The task is to find, among 10 crystals of the Cu3Au type, one whose bulk modulus is 352.1 GPa to within 9.0 GPa. Each candidate is calculated in turn with r2SCAN in the unnamed plane-wave code.

Earlier calculations give the volume per atom of each candidate, listed in the table below.

```
candidate  volume per atom (Å³)
LuIn3                      23.7
ThRh3                      17.3
LuGa3                      18.1
LuAl3                      18.0
LiAl3                      16.0
NbZn3                      14.8
NbPt3                      15.7
TaPt3                      15.7
LaGa3                      22.0
PtIr3                      14.5
```

Since earlier results for crystals of the Cu3Au type show the bulk modulus mostly falling as the volume per atom rises, we choose candidates with this in mind.

1. A calculation for LuGa3 comes first and yields 77.1 GPa.
2. We are below the target, so we move to PtIr3, with a smaller volume per atom of 14.5 Å³. Its result is 350.3 GPa.

This is the crystal we were looking for, so the search ends after two runs.